Task: among 14 point defects in crystals that contain ruthenium, find one whose substitution energy is 0.6 eV, within 0.1 eV. The substitution energy comes from PET-OMAD-S calculations in UPET, done one at a time.

Previous calculations provide the change in volume per atom for all candidates:

| candidate | crystal structure | defect | change in volume (%) |
|---|---|---|---|
| Sr2TiRuO6 | P4/mmm | Sc-doped, cell of 40 atoms | -1.085 |
| BaRu2As2 | I4/mmm | P-doped, cell of 25 atoms | -0.747 |
| Ni2Ir3RuSi3 | P3m1 | Ag-doped, cell of 36 atoms | 0.924 |
| CaRu4Sn6 | I-42m | Bi-doped, cell of 33 atoms | 0.496 |
| TiRuGe | P4/nmm | Si-doped, cell of 24 atoms | -0.530 |
| RuBiO3 | R3c | Cd-doped, cell of 30 atoms | -0.690 |
| RuB2 | Pmmn | N-doped, cell of 24 atoms | 0.633 |
| LaRu3B2 | P6/mmm | Cl-doped, cell of 36 atoms | 1.668 |
| AlRu | CsCl type | Si-doped, cell of 32 atoms | -0.562 |
| RuSi | P2_13 | Al-doped, cell of 32 atoms | 0.192 |
| TiVRuC | P-3m1 | Se-doped, cell of 32 atoms | 3.635 |
| YRu3B2 | Cmmm | Zr-doped, −1.6% biaxial strain in the (10-10) plane, cell of 36 atoms | -0.216 |
| TiAlRu2 | Heusler | Li-doped, cell of 32 atoms | 0.203 |
| Ru | hcp | Be-doped, cell of 36 atoms | -0.648 |

In point defects in crystals that contain ruthenium, as earlier results show, the substitution energy mostly rises with the change in volume per atom: a larger change in volume per atom goes with a higher substitution energy. This guides the search.

The search starts with Be-doped Ru, which gives 0.3 eV. Too low. The search moves to a larger change in volume per atom and takes Zr-doped YRu3B2 (-0.216 %). Its result is 0.1 eV. For Zr-doped YRu3B2 the value went the wrong way, contrary to the rule of thumb. The change in volume per atom alone does not decide the outcome, and the search continues. Since the value is too low, Bi-doped CaRu4Sn6 is chosen next for its larger change in volume per atom, 0.496 %. It gives 0.6 eV. The result meets the target value 0.6 eV. This crystal is the one sought, found after three runs.